**Target mean nearest-neighbour distance of TiVC2 (R-3m): scan in biaxial strain in the (11-20) plane**

Calculations with UPET at the PET-OMAD-S level are used to find the biaxial strain in the (11-20) plane at which TiVC2 (R-3m) has a mean nearest-neighbour distance of 2.0443 Å ± 0.0030 Å. Calculations are available only at -3, -2, -1 and 0 %.

Run 1: 0 %, result 2.0855 Å.

Value so far: too high. Physically, stretching a crystal usually moves its atoms apart. The search therefore moves to -2 %, with the result 2.0433 Å.

This is within the tolerance, and the search ends.

Interpolation between runs places exactly 2.0443 Å at about -1.95 %.